Sought here is the biaxial strain in the (100) plane at which TaMo (Cmmm) attains a density of 13.488 g/cm³, within 0.020 g/cm³, as calculated with PBE in VASP 6.6.1. Calculations can only be run at 0, +0.75, +1.5 and +2.25 %.

Starting at 0 %, the calculation yields 13.593 g/cm³.

So far the value is too high. Since stretching a crystal usually lowers its density, the next setting lies on the side that corrects this, and +1.5 % gives 13.362 g/cm³.

According to a straight line through the last two runs, about +0.68 % should meet the target. The run at +0.75 %, the closest setting, gives 13.477 g/cm³.

This lies within the tolerance, and the search ends here.